The question here is the biaxial strain in the (111) plane at which the mean nearest-neighbour distance of LiH (rock salt) comes to 1.9568 Å, within 0.0020 Å. It is answered by calculations with MACE-MPA-0 in MACE. Calculations can be done at -3.6, -2.4, -1.2 and 0 % and at no other setting.

A first calculation at 0 % yields 1.9986 Å. It is known that stretching a crystal usually moves its atoms apart. With the current value too high, the search continues at −1.2 %, which yields 1.9841 Å. A straight line through the two latest results crosses the target near −3.5 %. The closest available setting is −3.6 %, and it yields 1.9565 Å. This is within the tolerance, and the search ends.